The search covers 13 films with (11-20) faces that contain arsenic, of which one with an ionisation energy of 4.75 eV, to within 0.04 eV, is required. Each candidate is calculated individually with PBEsol in VASP.

For each candidate, the band gap has been determined in earlier calculations. These values are collected below.

| candidate | crystal structure | film | band gap (eV) |
|---|---|---|---|
| AlGa2AsP2(11-20) | P3m1 | 9.8 Å | 0.78 |
| In5Sb3AsP(11-20) | R3m | 4.5 Å | 1.27 |
| Zn7Al7As2P5S7(11-20) | – | 13 Å, As at the surface | 1.67 |
| Ga2In3As3P2(11-20) | R3m | 6.2 Å | 0.37 |
| B2SbAs(11-20) | R3m | 7.1 Å | 0.26 |
| Al4InAs3P2(11-20) | R3m | 4.0 Å | 1.91 |
| Ga5AsP4(11-20) | R3m | 5.8 Å | 0.27 |
| Al3Ga2As3P2(11-20) | R3m | 4.0 Å | 1.80 |
| Ga3AlAs4(11-20) | R3m | 4.0 Å | 1.59 |
| ZnSnSbAs(11-20) | R3m | 8.5 Å | 0.21 |
| Al5As2P3(11-20) | R3m | 3.9 Å | 2.04 |
| GaIn2AsP2(11-20) | P3m1 | 6.2 Å | 0.45 |
| Al4GaSbAs4(11-20) | R3m | 4.1 Å | 1.66 |

In earlier results for films with (11-20) faces that contain arsenic, the band gap and the ionisation energy mostly rise together, those with a larger band gap having a higher ionisation energy. This serves as a guide to the choice. The first candidate is Al4GaSbAs4(11-20), for which the ionisation energy comes out as 5.44 eV. This result is too high, so a crystal with a smaller band gap is taken next: Ga5AsP4(11-20), with a band gap of 0.27 eV. It gives 5.31 eV. To lower the result, the search moves to a smaller band gap, selecting ZnSnSbAs(11-20) (0.21 eV). The value obtained is 4.67 eV. The result lies below the target. A candidate with a larger band gap is therefore selected, namely B2SbAs(11-20), at 0.26 eV, and its calculation yields 4.99 eV. The search concluded without a result after four runs. Taken together with the guiding criterion, the computed values indicate a band gap between 0.21 eV and 0.26 eV for the sought crystal, but no untried candidate lies within that range. Of the crystals studied, ZnSnSbAs(11-20) came nearest, with 4.67 eV.